Search among crystals that contain germanium for a given elastic constant C33

Using PET-OMAD-S in UPET, candidates from 10 crystals that contain germanium are calculated in turn to find an elastic constant C33 of 206.87 GPa, within 20.00 GPa. The candidates, with volume per atom as known from earlier calculations:

```
candidate,structure,volume per atom (Å³)
Si3Ge9Sn4,P3m1,24.99
ZnCu2GeTe4,I-42m,26.78
Pt6Si2Ge,P-6,14.60
GeTe,R3m,26.11
VW3Si7Ge,I4mm,13.37
GeSn2Te2Se,P-3m1,27.60
Si4GeC,P3m1,16.95
SiGe3Sn2N8,R-3m,10.70
GeSn,P3m1,28.70
BaMgAgGe2,I-4m2,22.89
```

In crystals that contain germanium, volume per atom is a useful guide, since earlier results mostly pair a larger volume per atom with a lower elastic constant C33.

The first candidate is GeTe. Its elastic constant C33 comes out as 46.53 GPa. That is below the target, so the next candidate should have a smaller volume per atom: Si4GeC, whose volume per atom is 16.95 Å³. It gives 242.71 GPa. Since the value is too high, BaMgAgGe2 is tried next for its larger volume per atom of 22.89 Å³. It gives 91.09 GPa. Target 206.87 GPa not reached. The rule behind the search and the results to date point to a volume per atom between 16.95 Å³ and 22.89 Å³. No untried candidate lies there. The closest result came from Si4GeC, with 242.71 GPa.